**Selection of a crystal with a given degree of spin polarisation near the Fermi level from crystals that contain lanthanum**

Using Quantum ESPRESSO 7.5 and LDA, the degree of spin polarisation near the Fermi level is calculated for candidates from a set of 8 crystals that contain lanthanum, one at a time, until a value within 3.0 % of 15.8 % is found. The candidates and their mean nearest-neighbour distance, as obtained in earlier calculations:

| candidate | mean nearest-neighbour distance (Å) |
|---|---|
| La2ScFeO6 (P4/mmm) | 2.059 |
| La2MnFeO6 (Fm-3m) | 2.044 |
| La2TiVO6 (Fm-3m) | 2.075 |
| La2AlFeO6 (Fm-3m) | 2.019 |
| La2ScFeSe6 (P4/mmm) | 2.564 |
| La2ScV (Pmm2) | 3.094 |
| La2TiMnO6 (Fm-3m) | 2.049 |
| LiLaVAs2 (Pmmm) | 2.632 |

For crystals that contain lanthanum, earlier results indicate that mean nearest-neighbour distance and degree of spin polarisation near the Fermi level mostly move in opposite directions: a larger mean nearest-neighbour distance goes with a lower degree of spin polarisation near the Fermi level. This relation is used to select candidates.

Candidate 1: La2ScV. Calculated degree of spin polarisation near the Fermi level: 6.5 %.

Below target. Selecting a smaller mean nearest-neighbour distance: La2ScFeSe6, mean nearest-neighbour distance 2.564 Å, result 71.3 %.

To lower the result, LiLaVAs2 is chosen, whose mean nearest-neighbour distance is larger (2.632 Å). Its value is 15.0 %.

The search is complete: the crystal sought has been identified after three runs.